The aim is the share of W replaced by Zr that brings the lattice parameter c of W3Mo (Cmmm) to 18.0056 Å within 0.0100 Å. The calculations use PBEsol in VASP. Calculations are available only at 0, 4.17, 8.33 and 16.67 %.

A first run at 4.17 % returns 17.8508 Å. This is below the target, and a single run does not show which way to move, so a second run is made at 16.67 %. It gives 18.0084 Å.

This value falls within the tolerance, and no further runs are needed. Interpolation between the runs places the exact value of 18.0056 Å at about 16.45 %.